# Strain along [11-20] under uniaxial stress and the phonon-limited electron mobility at 300 K along the stress of YHSe (P-6m2)

Question: at which strain along [11-20] under uniaxial stress does the phonon-limited electron mobility at 300 K along the stress of YHSe (P-6m2) reach 456.62 cm²/(V s), within 2.00 cm²/(V s)? Calculations with PBEsol in Quantum ESPRESSO answer it. For the mobility, the bands were fitted to HSE06 in VASP, and the electron–phonon couplings come from a GGA in Quantum ESPRESSO. The calculations can be done at 0, +0.8, +1.6 and +2.4 % and at no other setting.

A first calculation at 0 % yields 470.58 cm²/(V s). The first run used a setting at one end of the range. Its result was too high. Only settings on one side remain. The next run uses +1.6 % and gives 437.12 cm²/(V s). From the last two runs, a straight line puts the target at about +0.67 %. At +0.8 % the value is 456.24 cm²/(V s). The tolerance is met. The search stops here.